Problem: at which thickness of a film with (11-20) faces does the ionisation energy of Ga2InAs2P (P3m1) reach 4.947 eV, within 0.020 eV? We answer this with PBE calculations in CP2K. Calculations are available only at the following settings: 4.1, 6.2, 8.2 and 10.3 Å.

To start, we try 10.3 Å, which gives 4.897 eV. Here the first result is too low, and it came from an extreme setting. That leaves settings on one side only. Taking 8.2 Å next, we obtain 4.958 eV. We have reached the target of 4.947 eV within the tolerance, so we stop.